# Candidates among films with (11-20) faces that contain selenium for a chosen minimum direct gap

The search covers 11 films with (11-20) faces that contain selenium, and ends when a candidate with a minimum direct gap of 1.089 eV, within 0.050 eV, is found. Each LDA calculation is done in CP2K. For reference, the table below lists the mean nearest-neighbour distance of every candidate from previous calculations.

| candidate | crystal structure | film | mean nearest-neighbour distance (Å) |
|---|---|---|---|
| Pb2SeS(11-20) | R3m | 8.4 Å | 2.7202 |
| Cd2HgTe2Se(11-20) | P3m1 | 4.5 Å | 2.6503 |
| InAgSe2(11-20) | P3m1 | 6.4 Å | 2.5378 |
| Zn3Cd2Se2S3(11-20) | R3m | 7.9 Å | 2.3294 |
| ZnHgSe2(11-20) | R3m | 8.3 Å | 2.4411 |
| Cd2TeSe(11-20) | R3m | 8.9 Å | 2.6275 |
| Ge2SnTe2Se(11-20) | P3m1 | 4.2 Å | 2.6880 |
| Zn2SeS(11-20) | R3m | 5.8 Å | 2.2835 |
| CdPbSeS(11-20) | R3m | 8.0 Å | 2.5904 |
| MgZnSeS(11-20) | P3m1 | 6.1 Å | 2.3435 |
| GeSnTeSe(11-20) | R3m | 4.2 Å | 2.6459 |

Candidates are picked using a trend seen in earlier results for films with (11-20) faces that contain selenium, where a larger mean nearest-neighbour distance mostly goes with a smaller minimum direct gap. The first candidate is Zn2SeS(11-20), with a minimum direct gap of 2.190 eV. The result exceeds the target, so a crystal with a larger mean nearest-neighbour distance is needed. CdPbSeS(11-20), with 2.5904 Å, gives 1.763 eV. As the result is too high, the search moves to a larger mean nearest-neighbour distance, choosing Pb2SeS(11-20) (2.7202 Å). This gives 1.093 eV. The search is complete after three runs, as this is the crystal sought.